We calculate the band gap of 10 crystals of space group Pmn2_1 that contain oxygen one after the other with LDA in SIESTA, until a value lies within 0.1 eV of 4.1 eV. All calculations used structures relaxed beforehand with PBEsol. The following table gives the known mean atomic mass of every candidate.

```
candidate	mean atomic mass (u)
TaWO4	71.5
HfTiO4	48.4
TaVO4	49.3
TaNbO4	56.3
Li3AsO4	20.0
TaRuO4	57.7
SiGeO4	27.5
TaIrO4	72.9
NbBiO4	61.0
TaBiO4	75.7
```

The search draws on a trend seen earlier for crystals of space group Pmn2_1 that contain oxygen: a higher mean atomic mass mostly comes with a smaller band gap. Candidate 1, SiGeO4, yields 2.6 eV. Since the value is below the target, the next candidate has a lower mean atomic mass: Li3AsO4 at 20.0 u, giving 4.1 eV. This crystal fits the requirement within the tolerance, which completes the search after two runs.